This search aims to identify, among 14 crystals that contain calcium, one whose minimum direct gap equals 4.5 eV within 0.1 eV. The minimum direct gap of each candidate is computed individually with PBE in FLEUR. Structural relaxation had been performed separately, with LDA, before the values reported here were computed.

The candidates are listed below together with their mean atomic mass, which is known in advance.

| candidate | mean atomic mass (u) |
|---|---|
| SrCaS2 (R-3m) | 47.95 |
| CaMg4O5 (Immm) | 21.73 |
| Ca2TaAlO6 (I4/m) | 38.41 |
| Ca4SiIBr3 (P-43m) | 61.67 |
| CaZr2PbO6 (Pmm2) | 52.57 |
| SrCaO2 (R-3m) | 39.92 |
| CaSnO3 (cubic perovskite) | 41.36 |
| CaHfO3 (cubic perovskite) | 53.31 |
| Ca2ZrPbO6 (P4/mmm) | 47.46 |
| CaBe2As2 (P-3m1) | 41.59 |
| CaF2 (fluorite) | 26.02 |
| CaO (rock salt) | 28.04 |
| CaZnO2 (P3m1) | 34.36 |
| BaCaZr2O6 (Pm) | 45.59 |

For crystals that contain calcium, the minimum direct gap is mostly smaller where the mean atomic mass is higher, according to earlier results. This relation informs the selection. Beginning with CaBe2As2, the calculation yields a minimum direct gap of 1.4 eV. To bring the result up, a candidate with a lower mean atomic mass is needed. The next calculation is for CaMg4O5, with a mean atomic mass of 21.73 u, and gives 4.5 eV. This satisfies the tolerance, so the crystal is the one sought. The search required two runs in total.